The question was at which biaxial strain in the (001) plane the maximum zone-centre phonon frequency without LO shift of NbMnAlCo (F-43m) reaches 350.3 cm⁻¹, within 1.0 cm⁻¹. We answered it with r2SCAN calculations in the unnamed code. The possible settings were -1.5, -1, -0.5 and 0 %, and runs were restricted to these.

At 0 %, the first calculation gave 340.9 cm⁻¹. After the first run at the end of the range gave too low a value, the only settings left were on one side of it. We ran -1 % next. The result was 352.4 cm⁻¹. With the target between the runs at -1 % and 0 %, we chose -0.5 % from the range between them. The result was 346.7 cm⁻¹. Neither -1 % nor -0.5 % gave a result within the tolerance, although 350.3 cm⁻¹ lay between their results and no setting exists between them. The nearer one was -1 %, at 352.4 cm⁻¹. Interpolating linearly gave roughly -0.82 % for the target.